Search for the share of Sn replaced by Si that brings the mean nearest-neighbour distance of Sn (I4_1/amd) to 2.48 Å, within 0.03 Å. The values are calculated with PBEsol in VASP 6.6.1. The calculations can be done at 0, 25, 62.5, 75 and 100 % and at no other setting.

At 0 %, the first run gives 3.01 Å. The first run used a setting at one end of the range. Its result was too high. Only settings on one side remain. The next run uses 25 % and gives 2.82 Å. From the last two runs, a straight line puts the target at about 70 %. At 75 % the value is 2.55 Å. Draw a straight line through the last two results. It meets the target at roughly 88 %. Next run: 100 %, giving 2.48 Å. The result is close enough to the target 2.48 Å. No further run is needed.